The aim is the biaxial strain in the (010) plane at which MnGaFeAs (P2_1) has a mean nearest-neighbour distance of 2.3427 Å, to within 0.0004 Å. Calculations use LDA in CP2K 2026.2. The choice is limited to 0, +0.75, +1.5 and +2.25 %, since calculations are possible at these settings and at no others.

First, +2.25 %: the run gives 2.3481 Å. It is known that stretching a crystal usually moves its atoms apart. Because the current value is too high, the next run used +1.5 % and obtained 2.3458 Å. By a straight line through the last two runs, the target lies at about +0.49 %. Taking the nearest setting, +0.75 %, the result is 2.3426 Å. Since the result is within the tolerance, the search ends.